**Finding the biaxial strain in the (0001) plane that gives NiPtTe2 (R3m) a chosen volume per atom**

I wanted to know at which biaxial strain in the (0001) plane the volume per atom of NiPtTe2 (R3m) reaches 20.830 Å³, within 0.020 Å³. I answered this with calculations using PBE+D3(BJ) in GPAW. My runs can be set up at 0, +0.75, +1.5 and +2.25 % and nowhere else.

I started at 0 %, which gives 20.580 Å³. So far the value is too low. Since stretching a crystal usually gives it more volume, I moved to +1.5 %, which gives 20.828 Å³. That result lies close enough to the target of 20.830 Å³, and the search stops after two runs.